Matching a target density within a set of crystals of space group P-3m1 that contain oxygen

Which of 9 crystals of space group P-3m1 that contain oxygen has a density of 8.40 g/cm³, within 0.10 g/cm³? Candidates were calculated one after another with LDA in VASP. The table below lists the known mean atomic mass of each candidate.

| candidate | mean atomic mass (u) |
|---|---|
| SnSiO4 | 35.1 |
| Sr3ZrTi2O9 | 39.6 |
| Ga2Ge2O5 | 40.5 |
| Lu2GaInO6 | 63.0 |
| SrAu2SnO4 | 83.0 |
| In2Ge2O5 | 50.5 |
| LaLu2YO6 | 67.4 |
| Al2Ge2O5 | 31.0 |
| ScGaCu2O4 | 38.2 |

In earlier results for crystals of space group P-3m1 that contain oxygen, those with a higher mean atomic mass were mostly found to have a higher density, and the candidates were selected accordingly.

Starting with SnSiO4, we obtain a density of 2.70 g/cm³. Being too low, the value calls for a higher mean atomic mass. For SrAu2SnO4, with 83.0 u, the result is 8.36 g/cm³. The search among crystals stopped here, with the sought crystal identified after two runs.